Among 14 crystals of space group P4/mmm that contain bromine, is there one whose maximum zone-centre phonon frequency without LO shift comes to 202.2 cm⁻¹, within 6.0 cm⁻¹? The maximum zone-centre phonon frequency without LO shift of each candidate is worked out in turn, using PET-MAD-S 1.6 in UPET.

For each candidate, the mean nearest-neighbour distance has already been calculated. Those values are as follows.

| candidate | mean nearest-neighbour distance (Å) |
|---|---|
| Tl2IBr | 3.5536 |
| In2BrF | 3.0993 |
| NaSnHBr2 | 2.6753 |
| KAgBr2 | 3.2415 |
| CsSnBrCl2 | 3.0389 |
| NaCuBr2 | 2.8026 |
| SrMgBr4 | 3.0267 |
| NaAgBr2 | 2.9223 |
| Cs2CuBiBr6 | 2.9272 |
| Sc2PBr | 2.8944 |
| RbIBr2 | 2.9095 |
| K2IBr | 3.5689 |
| NaSnIBr2 | 3.1517 |
| In2BrCl | 3.3482 |

Previous results for crystals of space group P4/mmm that contain bromine suggest a useful rule: where the mean nearest-neighbour distance is larger, the maximum zone-centre phonon frequency without LO shift is mostly lower. The search makes use of this. The search opens with SrMgBr4, and the result is 189.1 cm⁻¹. Too low, so we turn to a smaller mean nearest-neighbour distance, choosing NaAgBr2 (2.9223 Å), which gives 175.9 cm⁻¹. NaAgBr2 goes the wrong way, which shows that the mean nearest-neighbour distance alone does not decide the outcome. The search continues. Since the value is below the target, a crystal with a smaller mean nearest-neighbour distance comes next. Sc2PBr, whose mean nearest-neighbour distance is 2.8944 Å, yields 198.1 cm⁻¹. With that result, the search has found its crystal, after three runs.